We have 11 crystals of three elements and want the one whose band gap is 2.28 eV, within 0.20 eV. Each candidate gets its own TASK calculation in GPAW 26.7.0, one after another. The crystal structures were relaxed beforehand with PBEsol, and these calculations start from those structures. To guide the choice, this is the mean atomic mass of every candidate, already known:

| candidate | mean atomic mass (u) |
|---|---|
| Li2TiO3 (Immm) | 18.29 |
| Mg4TeSe3 (P-43m) | 57.72 |
| AlGa2N3 (Cc) | 34.74 |
| GaAl3N4 (Pm) | 25.84 |
| Zn4TeS3 (Cm) | 60.66 |
| Cd2AsCl (R3m) | 83.80 |
| Cs2PtCl6 (Fm-3m) | 74.84 |
| BaTiO3 (cubic perovskite) | 46.64 |
| ZnGeN2 (R3m) | 41.51 |
| CuBS2 (I-42d) | 34.62 |
| Sn3Se2S (P-3m1) | 91.02 |

We lean on earlier results for crystals of three elements here, which show that those with a higher mean atomic mass mostly have a smaller band gap.

Our first pick is ZnGeN2. It comes out at 0.00 eV. The value is too low. The next choice is therefore GaAl3N4, which has a lower mean atomic mass of 25.84 u, and its result is 4.98 eV. Following a straight line through the last two results lands at a mean atomic mass near 34.34 u. CuBS2, at 34.62 u, is the nearest remaining match, and it gives 2.27 eV. That settles it: this crystal is the one we were looking for.